**Which pressure gives SnSO4 (Pnma) the wanted lattice parameter a**

At which pressure does the lattice parameter a of SnSO4 (Pnma) reach 8.3577 Å, within 0.0200 Å? We answer this with rVV10 calculations in the unnamed plane-wave code. Our setup supports runs at 0, 3, 6 and 9 GPa only.

The search begins at 0 GPa, with a result of 8.5833 Å.

Because pressure usually shortens the lattice parameters, a result that is too high points to 3 GPa as the next setting. That run gives 8.3647 Å. The result matches the target of 8.3577 Å within the tolerance, and the search stops after two runs.